### The pressure at which Cs2AuBiBr6 (P4/mmm) attains a prescribed volume per atom

This section seeks the pressure for which Cs2AuBiBr6 (P4/mmm) attains a volume per atom of 34.1 Å³, allowing a deviation of 0.2 Å³. The volume per atom is calculated with WC using SIESTA. Runs were possible at 0, 1, 2, 3 and 4 GPa only, and the discussion below is confined to these settings.

The first calculation, at 0 GPa, gives 36.3 Å³. At 1 GPa, the calculation gives 35.1 Å³. This setting was selected because the preceding value was too high and because pressure lowers the volume per atom. The straight line defined by the last two results crosses the target at roughly 1.8 GPa. The run at 2 GPa, the nearest setting, gives 34.0 Å³. The deviation from the target is within the tolerance. The search is accordingly complete after three runs.

The runs described above are collected in the table below, in the order in which they were carried out.

```
pressure (GPa)  volume per atom (Å³)
0                               36.3
1                               35.1
2                               34.0
```